### Control of lattice parameter a in NaLi2TiCuSe4 (P-42m) by pressure

The aim is to find the pressure that brings the lattice parameter a of NaLi2TiCuSe4 (P-42m) to 6.21 Å with a tolerance of 0.01 Å. Calculations are carried out at the PBE level in GPAW. Runs are available exclusively at 0, 1, 2 and 4 GPa, and no intermediate settings were examined.

An initial run at 4 GPa yields 6.03 Å. The result to date is too low. It is established that pressure usually shortens the lattice parameters, so the search continues with 1 GPa, for which a value of 6.21 Å is obtained. As this matches 6.21 Å within the tolerance, the procedure is complete after two runs.